Among crystals that contain zinc, one crystal with the wanted formation energy

Among 13 crystals that contain zinc, a crystal is sought whose formation energy is −0.605 eV/atom, within 0.050 eV/atom. Each candidate is calculated in turn with PBEsol, using GPAW 26.7.0. Each candidate's mean atomic mass is known beforehand and given in the table.

| candidate | structure | mean atomic mass (u) |
|---|---|---|
| Zn4In2CuAgSe8 | Amm2 | 80.9 |
| MgZn3Hg2Se6 | Cm | 91.3 |
| CeZnSbO | P4/nmm | 85.8 |
| Zn2HgTe2Se | Imm2 | 110.9 |
| CaZnSi2O6 | C2/c | 25.8 |
| Zn2CdGeSn2O8 | C2/m | 48.7 |
| ZnCu2PbTe4 | Aem2 | 113.8 |
| ZnCu2GeS4 | Pmn2_1 | 49.2 |
| HgZnTe2 | P-4m2 | 130.3 |
| Zn2PbSeS2 | I-4m2 | 80.2 |
| Sr3Zn6Sb2As4 | C2/m | 79.9 |
| MgZn6CdO8 | Cm | 41.1 |
| MgZnSeS | R3m | 50.2 |

Within crystals that contain zinc, earlier data show that crystals with a higher mean atomic mass mostly also have a higher formation energy. This is used to direct the search.

1. The search begins with Zn2HgTe2Se. Its formation energy is calculated as −0.359 eV/atom.
2. This is too high, so a crystal with a lower mean atomic mass is taken next: MgZn3Hg2Se6, whose mean atomic mass is 91.3 u. It gives −0.601 eV/atom.

The calculation for MgZn3Hg2Se6 gives −0.601 eV/atom, which meets the target after two runs.